The question is at which biaxial strain in the (001) plane the mean nearest-neighbour distance of ZrTiNbN3 (Imm2) reaches 2.1848 Å, within 0.0005 Å. I answer it with MACE-MPA-0 calculations in MACE. The set of settings I can compute is fixed to -0.8, 0, +0.8 and +1.6 %, and no other setting can be checked.

The first run, at 0 %, gives 2.1820 Å. The last run left the value too low. Given that stretching a crystal usually moves its atoms apart, the next setting should be +1.6 %. With it I get 2.1873 Å. The linear estimate from the last two runs is about +0.85 %. The closest setting is +0.8 %. It gives 2.1850 Å. With this the target is met, and I close the search after three runs.